My aim was to find the share of Cs replaced by K for which the lattice parameter c of Cs2LiLaCl6 (Fm-3m) comes to 10.649 Å with an accuracy of 0.010 Å. I did this with PBE in VASP 6.6.1. Only 0, 25, 50, 75 and 100 % could be used as settings in my runs.

At 75 %, where I began, the value came out as 10.686 Å.

The first result was too high. To see which direction would bring it down, I also calculated at 100 % and got 10.642 Å.

Since this lies within the tolerance, I took it as the final result and stopped.